Among 16 crystals that contain cadmium, a crystal with a maximum zone-centre phonon frequency without LO shift of 601.5 cm⁻¹, to within 20.0 cm⁻¹, was sought. Candidates were calculated one after another with PBEsol, using GPAW.

Values of the bulk modulus for each candidate were available from earlier calculations and are listed in the following table.

\begin{tabular}{lrr}
\hline
candidate & structure & bulk modulus (GPa) \\
\hline
ZnCdTe2 & P-4m2 & 46.2 \\
CsCd4P3 & P4/mmm & 33.9 \\
AlCdPS & R3m & 74.3 \\
ZrCdN2 & R-3m & 189.9 \\
CsKCdSe2 & P-4m2 & 26.5 \\
MgCdSe2 & P-4m2 & 50.1 \\
Cd4Te3S & Pmm2 & 45.9 \\
Na2CdSnTe4 & I-42m & 23.6 \\
MgZnCd2O4 & P3m1 & 109.1 \\
CdHg2Te2Se & P3m1 & 44.4 \\
ZnCd2Te3 & Imm2 & 42.9 \\
KCdP & P4/nmm & 33.4 \\
CdCuAgSiSe4 & I-4 & 64.3 \\
Zn3CdO4 & P-43m & 134.2 \\
InCd2AgSe4 & I-42m & 53.8 \\
CdPbS2 & P4/mmm & 67.8 \\
\hline
\end{tabular}

The choice of candidates was guided by earlier results for crystals that contain cadmium, in which the maximum zone-centre phonon frequency without LO shift was mostly higher where the bulk modulus was higher.

The search began with Zn3CdO4, which gave a maximum zone-centre phonon frequency without LO shift of 511.9 cm⁻¹. Being too low, the result led to the choice of ZrCdN2, a crystal with a higher bulk modulus of 189.9 GPa, which yielded 585.9 cm⁻¹. The target was met by ZrCdN2, with a value of 585.9 cm⁻¹, after two runs.